Finding the pressure that gives Ge2TeSe (P4/mmm) a set volume per atom

Goal: a volume per atom of 23.89 Å³ ± 0.04 Å³ for Ge2TeSe (P4/mmm), by varying the pressure. Calculations: r2SCAN, GPAW 26.7.0. The search is restricted to the settings 0, 0.5, 1, 1.5 and 2 GPa.

The first run, at 0 GPa, gives 24.31 Å³. The current value is too high. As pressure lowers the volume per atom, 0.5 GPa is the setting to try next. It gives 24.10 Å³. A straight line through the last two runs reaches the target near 1.00 GPa. The nearest available setting, 1 GPa, gives 23.91 Å³. This is within the tolerance of the target, so the search ends.